Adjusting share of Mg replaced by Ge to reach a target mean nearest-neighbour distance for Mg3ZnO4 (Cmmm)

Search over share of Mg replaced by Ge for Mg3ZnO4 (Cmmm): the mean nearest-neighbour distance should come to 2.122 Å within 0.008 Å. Calculations: MACE-MPA-0, MACE. Only the settings 0, 33.3, 66.7 and 100 % are open for runs.

Run 1 at 33.3 % yields 2.147 Å.

Above target. To find the direction, a second run at 0 %: 2.123 Å. This is within the tolerance, so the search ends.